**Finding the strain along [0001] under uniaxial stress at which GeSiC2 (P-6m2) reaches a target electronic permittivity**

Calculations at the PBEsol+D3(BJ)-ATM level in the unnamed code were used to locate the strain along [0001] under uniaxial stress at which GeSiC2 (P-6m2) attains an electronic permittivity of 9.835, to within 0.020. Runs can be carried out only at -1, -0.5, 0, +0.5 and +1 %, with no intermediate settings.

The search starts at 0 % with a result of 9.931. The result lies above the target. Because the direction of change is not yet known, a second run at -1 % was performed, which gives 10.125.

According to a linear estimate from the last two runs, the target is reached at about +0.49 %. At +0.5 %, the closest available setting, we find 9.822. The result lies close enough to 9.835 to fall within the tolerance, and no further runs are needed.